Which biaxial strain in the (001) plane gives FeCoNiPt (Pmmm) a volume per atom of 12.344 Å³, within 0.020 Å³? We answer this with SevenNet-l3i5 calculations in SevenNet. Here the calculation accepts only a few settings, namely -1.6, -0.8, 0, +0.8 and +1.6 %.

We start with 0 % and obtain 12.258 Å³. The value so far is too low. Since stretching a crystal usually gives it more volume, we move to +0.8 %, which gives 12.357 Å³.

With this value inside the tolerance, the search is complete after two runs. An interpolation gives about +0.695 % as the setting for exactly 12.344 Å³.